Setting the transverse speed of sound of Cu (fcc) through the pressure

At what pressure does the transverse speed of sound of Cu (fcc) come to 2.51 km/s, within 0.01 km/s? The runs below, done with PBEsol in VASP 6.6.1, answer this. I should say that runs are possible at 0, 1.5, 3, 4.5 and 6 GPa and at nothing in between.

I started at 4.5 GPa, which gave 2.60 km/s. That is too high, and from one run alone it isn't clear which way to go, so the second run was at 1.5 GPa. It gave 2.54 km/s. Drawing a straight line through the last two results puts the target at roughly 0.0 GPa. The closest setting I could use was 0 GPa, and it gave 2.51 km/s. That meets the target within the tolerance, so there was no need to go further. In all, the search used three runs.